We have been working through 12 crystals that contain oxygen to find one with a density of 4.423 g/cm³, within 0.200 g/cm³, by calculating the density of each candidate in turn with PBE in the unnamed plane-wave code.

The mean atomic mass of every candidate is already known and is listed in the table below.

```
candidate       structure  mean atomic mass (u)
AuBiO3           P6_3/mmc                 90.79
Hf2Pd2Se2Br2O3       Immm                 85.05
TeO2             P4_12_12                 53.20
ZnO                 Pm-3n                 40.69
Nb2SiO3              Amm2                 43.65
Sn3PbO4              P4mm                 78.42
CO2              P4_32_12                 14.67
KSb2O5             P6/mmm                 45.33
PbO2               rutile                 79.73
CdHg2O3                C2                 93.60
CoO               WC type                 37.47
ZrSi3O8             P-42m                 25.29
```

Within crystals that contain oxygen, earlier results show the mean atomic mass and the density rising together for the most part, with a higher mean atomic mass mostly meaning a higher density, and this informed the order of the search.

For CO2, the first candidate, the density turned out to be 3.124 g/cm³. The result was too low. We therefore chose a candidate with a higher mean atomic mass, ZrSi3O8 with 25.29 u, and obtained 3.181 g/cm³. That was lower than wanted, so the search continued with ZnO, which has a higher mean atomic mass at 40.69 u. Its result was 4.481 g/cm³. With this result the sought crystal had been found, and no further candidates were examined.